We look for the crystal among 9 crystals that contain lithium whose band gap is 3.135 eV, within 0.200 eV, and calculate the band gap of one candidate at a time with PBEsol in CP2K 2026.2. All calculations start from structures that r2SCAN had already relaxed.

The known mean atomic mass of the candidates is collected in the following table.

```
candidate         mean atomic mass (u)
LiAu3 (I4/mmm)                   149.5
SrCaLiPt (Cm)                     82.4
LiNbO3 (R3c)                      29.6
LiFeP (P4/nmm)                    31.3
Li2HfTeO6 (R3)                    41.6
LiHC2O2 (P-1)                     10.7
Li4TiCO6 (C2)                     15.3
LiZn3 (P6_3/mmc)                  50.8
Li3BrO (Pm-3m)                    23.3
```

The search draws on a trend among crystals that contain lithium: in earlier results, those with a higher mean atomic mass mostly show a smaller band gap.

The first candidate is LiZn3, and its band gap is 0.000 eV. The result falls short of the target. We turn to a crystal with a lower mean atomic mass, LiHC2O2 with 10.7 u, and obtain 3.127 eV. The search therefore ends with this crystal, after two runs.